Mean nearest-neighbour distance of TiW4 (C2/m) as a function of strain along [010] under uniaxial stress

Target: a mean nearest-neighbour distance of 2.7237 Å for TiW4 (C2/m), within 0.0020 Å. Variable: strain along [010] under uniaxial stress. Method: PBE in VASP. Runs can be made only at -2.25, -1.5, -0.75 and 0 %. Settings in between cannot be run.

First run: 0 %, giving 2.7313 Å. Because stretching a crystal usually moves its atoms apart and the current value is too high, the next setting to try is -0.75 %. This yields 2.7233 Å.

The tolerance is met. The search stops here. Interpolation between the runs puts exactly 2.7237 Å at about -0.713 %.